**Looking through crystals that contain sulfur for the right minimum direct gap**

The search ran over 13 crystals that contain sulfur, looking for a minimum direct gap of 2.3 eV within 0.1 eV. Candidates were calculated one after another with B3PW91 in PySCF 2.15.1. The geometries came from an earlier relaxation with PBEsol.

The mean atomic mass of every candidate was already known and was listed as follows.

| candidate | structure | mean atomic mass (u) |
|---|---|---|
| CdHgS2 | P3m1 | 94.3 |
| CdS | zinc blende | 72.2 |
| CdZnS2 | P3m1 | 60.5 |
| Cd2TeS | P3m1 | 96.1 |
| Pb4Te3S | Pm | 155.5 |
| Pb2SeS | C2/m | 131.4 |
| CdHgS2 | P6_3mc | 94.3 |
| Rb2S | P6_3/mmc | 67.7 |
| ZnS | zinc blende | 48.7 |
| Ge2TeS | Cm | 76.2 |
| Cu3TeS3Cl | R3m | 56.2 |
| TiSnS4 | I-4 | 49.1 |
| Cd3HgS4 | P3m1 | 83.3 |

Earlier work on crystals that contain sulfur had shown that a higher mean atomic mass mostly meant a smaller minimum direct gap, so we chose accordingly. We picked CdHgS2 (P3m1) to start with, and it came out at 1.4 eV. The value was too low. Next came CdZnS2, a crystal with a lower mean atomic mass (60.5 u), and it gave 2.7 eV. The linear estimate from the last two results gave a mean atomic mass of about 70.9 u for the target. Nearest among the rest was CdS, at 72.2 u, with a result of 2.3 eV. That matched the target of 2.3 eV, and the search ended after three runs.